This experiment searches 11 crystals that contain iodine for an entropy at 298 K of 60.59 J/(K·mol of atoms), with a tolerance of 0.90 J/(K·mol of atoms). The entropy at 298 K of each candidate is obtained separately with PBEsol in Quantum ESPRESSO.

The candidates with their known mean atomic mass are as follows.

```
candidate,structure,mean atomic mass (u)
K4ICl3,Pm-3m,49
NaIO4,I4_1/a,36
CsRb3I4,Pm-3m,112
Ca2AsI,R-3m,70
RbI,CsCl type,106
Ba2CuIO2,R-3m,83
Cu4I3Cl,P-43m,84
Cu3AgI4,P-43m,101
Rb4ICl3,Pm-3m,72
Na4ICl3,Pm-3m,41
Cu2IBr,P-4m2,83
```

Within crystals that contain iodine, the mean atomic mass and the entropy at 298 K have so far tended to rise together, those with a higher mean atomic mass mostly having a higher entropy at 298 K. This informs the selection.

The search starts with Ca2AsI, which gives 39.68 J/(K·mol of atoms).

The result falls short of the target. The next candidate therefore has a higher mean atomic mass: CsRb3I4 (112 u), which gives 60.54 J/(K·mol of atoms).

The result matches the target of 60.59 J/(K·mol of atoms), so this crystal is the one looked for, found after two runs.